A target bulk modulus among crystals that contain sodium

Calculations with PBEsol in the unnamed plane-wave code search 11 crystals that contain sodium for a bulk modulus of 30.32 GPa, within 4.00 GPa. One candidate is calculated at a time.

Earlier calculations provide the volume per atom of all candidates. They are collected in the table below.

```
candidate   structure  volume per atom (Å³)
ThNa2F6         P-62m                13.104
NaGaO2         Pna2_1                13.196
Na2Al3AgO6       C2/c                 9.871
NaLiAl2O4        C2/m                 8.852
NaAgCl2        P4/mmm                20.819
Na3CrF6         P-31c                13.617
NaIn2TlC2       P-6m2                19.764
NaIn3Ag2S6       C2/m                19.616
NaBiO3           R-3c                13.321
Na3CrI6         P-31c                35.432
NaZnP          P6_3mc                21.961
```

In crystals that contain sodium, the volume per atom and the bulk modulus mostly move in opposite directions, as earlier results show. Those with a larger volume per atom thus tend to have a lower bulk modulus. This guided the search.

The first calculation, for Na2Al3AgO6, gives 146.66 GPa. This is too high. A crystal with a larger volume per atom is next. This is Na3CrI6, with a volume per atom of 35.432 Å³. It gives 13.90 GPa. This is too low. A crystal with a smaller volume per atom is next. This is NaZnP, with a volume per atom of 21.961 Å³. It gives 41.78 GPa. Of the values computed in three runs, the one for NaZnP (41.78 GPa) came closest. By those results and the search rule, the wanted crystal should have a volume per atom between 21.961 Å³ and 35.432 Å³. No untried candidate falls there, so the search ends without a result.